# Screening crystals that contain calcium for a target shear modulus

This workflow searches 12 crystals that contain calcium for a shear modulus of 67 GPa, accepting results within 2 GPa. Each candidate is calculated in turn with MACE-MPA-0 in MACE. Earlier calculations give the following values of formation energy for the candidates.

\begin{tabular}{lrr}
\hline
candidate & structure & formation energy (eV/atom) \\
\hline
CaCu2SnSe4 & I-42m & -0.65 \\
CaLi4ZnSn2 & R-3m & -0.37 \\
CaYAgGe & C2/m & -0.50 \\
CaZn2AsP & P3m1 & -0.68 \\
CaLa2NbO6 & P2\_1/c & -3.24 \\
CaLi2Si & Pm-3m & -0.09 \\
CaSn2PbO6 & P4/mmm & -1.87 \\
CaZn5CdCo5 & P3m1 & 0.04 \\
SrCaAl4Si4 & P2/m & -0.30 \\
SrCaNb2O6 & P4/mmm & -2.86 \\
Ca4SbAs & I4mm & -0.89 \\
SrCaRu2O6 & P4/mmm & -1.85 \\
\hline
\end{tabular}

For crystals that contain calcium, earlier calculations indicate that a lower shear modulus mostly accompanies a higher formation energy. The candidates are ranked accordingly.

The calculation for CaZn5CdCo5, the first candidate, yields a shear modulus of 40 GPa.

The result lies below the target. We therefore move to a lower formation energy and try Ca4SbAs (-0.89 eV/atom), which gives 26 GPa.

Against the rule of thumb, Ca4SbAs takes the value further from the target. Clearly the formation energy is not all that matters, and the search goes on. Since the value is too low, SrCaNb2O6 is tried next because of its lower formation energy of -2.86 eV/atom. Its result is 68 GPa.

This is the crystal the search was looking for, so it ends here.